The target is a minimum direct gap of 2.55 eV for BN (zinc blende), to within 0.06 eV. Runs with PBE in CP2K at different values of the thickness of a film with (110) faces are used to locate it. We were able to run the calculations at 3.8, 6.4, 9 and 11.5 Å, and at no other settings.

A first calculation at 3.8 Å gives a value of 0.66 eV. With the first run at the extreme setting and its value too low, there is no room to move outward. The search proceeds with 6.4 Å and obtains 2.57 eV. This lies within the tolerance, which completes the search.